### Finding the strain along [11-20] under uniaxial stress that gives YScIn2N4 (R-3m) a target band gap

This search asks at which strain along [11-20] under uniaxial stress the band gap of YScIn2N4 (R-3m) reaches 3.61 eV, within 0.01 eV. PBEsol0 calculations in the unnamed code answer it. A prior relaxation with r2SCAN provides the crystal structures for these calculations. A run is possible at -4.5, -3, -1.5 and 0 %, and at no setting in between or beyond.

The first run, at -4.5 %, gives 3.22 eV. A value that is too low at the outermost setting leaves only one direction open. The search therefore tries -1.5 % next and obtains 3.58 eV. The value moves toward the target without reaching it. We continue to 0 % and obtain 3.61 eV. With this result inside the tolerance, the search is complete.